Which of 9 oxygen vacancies has a defect formation energy of 6.621 eV, within 0.200 eV? I calculated the defect formation energy with PBEsol in Quantum ESPRESSO, one candidate at a time. For each candidate, the maximum shift of a host atom is known from earlier calculations. Here are the values.

| candidate | crystal structure | defect | max. shift of a host atom (Å) |
|---|---|---|---|
| La2SO2 | C2/m | O vacancy, +1.2% biaxial strain in the (10-10) plane, cell of 29 atoms | 0.13 |
| Ba2HfO4 | I4/mmm | O vacancy (next to 2 Hf), cell of 34 atoms | 0.04 |
| MgZn2Cd3O6 | P3m1 | O vacancy (site 5 of 6), cell of 35 atoms | 0.33 |
| La5YO9 | Cm | O vacancy (site 9 of 9), cell of 29 atoms | 0.07 |
| TiGeO4 | I4_1/a | O vacancy, cell of 23 atoms | 0.38 |
| VO2 | P4_2/mnm | O vacancy, cell of 23 atoms | 0.39 |
| LaP3O9 | C222_1 | O vacancy (site 4 of 5), cell of 25 atoms | 0.28 |
| Pb3O4 | P4_2/mbc | O vacancy (site 1 of 2), cell of 27 atoms | 0.39 |
| Zr3HfO8 | P-42m | O vacancy (next to 1 Hf and 1 Zr), cell of 23 atoms | 0.11 |

For oxygen vacancies, earlier results show a clear tendency: a larger maximum shift of a host atom mostly comes with a lower defect formation energy. I let this guide the choice.

I began with the O vacancy in La2SO2 and got 6.319 eV. That is too low, so next comes a crystal with a smaller maximum shift of a host atom: the O vacancy in La5YO9, with 0.07 Å. It gives 6.418 eV. The result is below the target, so I picked the O vacancy in Ba2HfO4, whose maximum shift of a host atom is smaller at 0.04 Å. It gives 6.650 eV. That meets the target of 6.621 eV, so this crystal is the one.